## Finding the strain along [0001] under uniaxial stress that gives LaAl2Ge2 (P-3m1) a chosen c-axis product of resistivity and mean free path

My aim was to find the strain along [0001] under uniaxial stress for which the c-axis product of resistivity and mean free path of LaAl2Ge2 (P-3m1) comes to 68.265 ×10⁻¹⁶ Ω m² with an accuracy of 0.800 ×10⁻¹⁶ Ω m². I did this with PBEsol in the unnamed plane-wave code. I could only run the calculations at -2, -1, 0, +1 and +2 %.

At 0 %, where I began, the value came out as 58.305 ×10⁻¹⁶ Ω m².

The value was below the target, but with only one run I did not know in which direction to change the setting. I therefore tried +1 % next and got 56.055 ×10⁻¹⁶ Ω m².

That step took me further from the target. I therefore went to the other side and calculated at −1 %, getting 63.299 ×10⁻¹⁶ Ω m².

Using the last two runs for a linear estimate, I expected the target at roughly −2.4 %. At −2 %, the closest setting I had, the result was 68.496 ×10⁻¹⁶ Ω m².

The result is within the tolerance, which ended the search after four runs.